**Tuning the mean nearest-neighbour distance of Ni2SbAs (P-6m2) through the thickness of a film with (11-20) faces**

To find the thickness of a film with (11-20) faces at which Ni2SbAs (P-6m2) attains a mean nearest-neighbour distance of 2.434 Å, within 0.002 Å, we performed a series of MACE-MPA-0 calculations with MACE 0.3.16. Since runs are possible only at 5.6, 7.5, 9.4 and 11.3 Å, the answer is restricted to these values.

The first calculation, at 7.5 Å, gives 2.426 Å. This value is too low, and since a single run does not show in which direction to proceed, a second calculation was performed at 11.3 Å, giving 2.447 Å. As the target is bracketed by 7.5 Å and 11.3 Å, we next calculated at 9.4 Å, which lies between them, and found 2.435 Å. The result is thus within the tolerance, and the search concluded after three runs in total.